The aim is to establish, by PBEsol calculations in Quantum ESPRESSO 7.5, the share of Ag replaced by Cu at which the density of BaAg2O2 (I4_1/amd) equals 6.63 g/cm³ to within 0.05 g/cm³. Runs are limited to 0, 25, 50, 75 and 100 %, and no intermediate settings are available.

The first run, at 100 %, gives 6.13 g/cm³.

Because the first setting was at the edge of the range and its value was too low, the remaining settings all lie in one direction. 75 % follows and returns 6.37 g/cm³.

Drawing a straight line through the two most recent results puts the target near 48 %. At 50 %, the closest available setting, the result is 6.64 g/cm³.

This is within tolerance of the target, so the search ends after three runs.